Biaxial strain in the (100) plane needed to reach a target density in Al2Ru (Fddd)

We look for the biaxial strain in the (100) plane at which the density of Al2Ru (Fddd) equals 6.15 g/cm³, allowing a tolerance of 0.01 g/cm³. The answer comes from calculations with rev-vdW-DF2 in CP2K 2026.2. The runs were limited to -1, -0.5, 0, +0.5 and +1 %, and any answer has to be chosen from among these settings.

The first run, at +0.5 %, gives 6.10 g/cm³. Because stretching a crystal usually lowers its density, a result that is too low tells us which side to search on. The next run uses -0.5 % and gives 6.19 g/cm³. A linear estimate from the last two results puts the target near -0.06 %. We run the closest available setting, 0 %, and obtain 6.15 g/cm³. That result is close enough to the target of 6.15 g/cm³, and no further runs are needed.